Which of 8 crystals of the CdI2 type has a Fermi velocity of 3.0 ×10⁵ m/s, within 0.1 ×10⁵ m/s? The Fermi velocity is calculated with PBEsol in GPAW 26.7.0, one candidate at a time.

From earlier calculations, the candidates have the following volumes per atom:

```
candidate  volume per atom (Å³)
SrSi2                    22.860
Co2Ir                    11.980
MgSi2                    19.033
Ta2Ge                    17.764
NaGe2                    23.321
CoRu2                    12.467
CaSi2                    20.931
V2B                      11.173
```

Guide for the search: in earlier results for crystals of the CdI2 type, a larger volume per atom mostly came with a higher Fermi velocity.

Starting with CaSi2, the Fermi velocity comes out as 6.5 ×10⁵ m/s. The value exceeds the target. A crystal with a smaller volume per atom is next, Co2Ir with 11.980 Å³, and it gives 3.2 ×10⁵ m/s. Linear estimate for the volume per atom: about 11.438 Å³. The nearest remaining candidate, V2B at 11.173 Å³, gives 3.0 ×10⁵ m/s. The match is within the tolerance, so the search over crystals is complete.